Locating a prescribed formation energy among crystals of space group P2/m

The task is to identify, among 11 crystals of space group P2/m, one with a formation energy of -1.522 eV/atom within 0.070 eV/atom. Calculations with r2SCAN in VASP 6.6.1 are carried out for one candidate at a time.

For each candidate, the mean nearest-neighbour distance has been determined in earlier calculations. These values are as follows.

```
candidate	mean nearest-neighbour distance (Å)
Sn2Pb2P2BrCl	2.92
Y3Sc2InN6	2.33
Hf2CN	2.27
Zr2TiMoN4	2.19
Al8CoNi4Ag	2.41
TiPdTe2S2	2.53
ScInN2	2.27
Ga3SbAs2	2.69
ZrNb2N3	2.22
SrNb2C2	2.22
ZrPtP2Cl2	2.39
```

The choice among the candidates draws on earlier results for crystals of space group P2/m, in which those with a larger mean nearest-neighbour distance mostly also have a higher formation energy.

The first candidate is TiPdTe2S2, whose formation energy comes out as -0.639 eV/atom. Because the result is too high, a candidate with a smaller mean nearest-neighbour distance followed, namely ZrNb2N3 with 2.22 Å. The calculated value is -1.431 eV/atom. The last result is too high, so a crystal with a smaller mean nearest-neighbour distance was taken next: Zr2TiMoN4, with a mean nearest-neighbour distance of 2.19 Å. It gave -1.551 eV/atom. This crystal is therefore the one sought, and the search is concluded after three runs.